This section shows how to search a set of 14 films that contain silicon for an ionisation energy of 9.56 eV, within 0.20 eV. The ionisation energy of each candidate is calculated in turn with HSE06 in VASP 6.6.1. Before these calculations were made, the structures were relaxed with PBEsol. For each candidate, the band gap is known from earlier calculations and is shown below.

```
candidate          crystal structure                              film  band gap (eV)
Th5Si5S4O16(110)                   –            13 Å, S at the surface           3.28
Th5Si5Se4O16(110)                  –           13 Å, Se at the surface           2.66
SiO2(0001)                    P3_221                             5.5 Å           5.16
SiGe3(010)                      Imm2                  13.1 Å, H-capped           1.06
TiSi3C4(11-20)                  P3m1                             6.3 Å           1.88
CdSiCS(11-20)                   P3m1                            10.0 Å           1.67
SiGe2H(001)                        –  10 Å, H-capped, H at the surface           1.65
Si3SnC4(11-20)                  P3m1                             6.4 Å           1.66
SnSiO4(010)                        –             9 Å, O at the surface           3.76
SiSnC2(11-20)                    R3m                            10.0 Å           1.12
Si2Ge3Sn(100)                  I-4m2                   6.1 Å, H-capped           1.75
Si6SO11(10-11)                     –            14 Å, S at the surface           2.38
Si2N2O(010)                   Cmc2_1                             8.3 Å           4.47
SiSnC(11-20)                    P3m1                             3.6 Å           1.77
```

Among films that contain silicon, a larger band gap has mostly gone together with a higher ionisation energy in earlier results. This helps us decide which candidate to try next.

1. A first calculation is made for SnSiO4(010). The result is 9.08 eV.
2. The result falls short of the target. Following the rule of thumb, we move to a larger band gap and calculate Si2N2O(010), whose band gap is 4.47 eV. The result is 7.47 eV.
3. The value for Si2N2O(010) lies further from the target than before, so the band gap cannot be the only consideration. We nevertheless continue with the search. Since the value is too low, the next candidate should have a larger band gap. We take SiO2(0001) (5.16 eV) and find 9.49 eV.

Its value matches the target of 9.56 eV within the tolerance, so this crystal is the one we sought.